Progress on screening crystals of space group P3m1 by mean nearest-neighbour distance

The task is to pick out, from 10 crystals of space group P3m1, one with a mean nearest-neighbour distance of 2.6622 Å within 0.0070 Å. The candidates are calculated singly with PBE+D3(BJ) in GPAW. The mean atomic mass is already known for every candidate and is listed below.

```
candidate  mean atomic mass (u)
TaBiSe2S2                   102
AlB3PN3                      17
ZrPtSe3S                     93
YGaSe3                       79
TiW2MoS8                     64
Ta2SeS3                      90
ZrHfSe2S2                    82
Ti2NbMoS8                    45
In4SeS3                      79
GeSn3SeS7                    61
```

We lean on earlier results for crystals of space group P3m1, in which a higher mean atomic mass mostly goes together with a larger mean nearest-neighbour distance. We began with GeSn3SeS7, whose mean nearest-neighbour distance comes out at 2.5569 Å. Too low. Going to a higher mean atomic mass, we tried TiW2MoS8 (64 u) and got 2.4071 Å. For TiW2MoS8 the result moved away from the target, which shows that the mean atomic mass alone does not settle it. The search continues. To bring the value up to the target, we chose a crystal with a higher mean atomic mass, namely Ta2SeS3 at 90 u. The result is 2.4888 Å. That is too low, so we moved to a crystal with a higher mean atomic mass: TaBiSe2S2, at 102 u. It gives 2.6609 Å. This crystal meets the target of 2.6622 Å, which completes the search.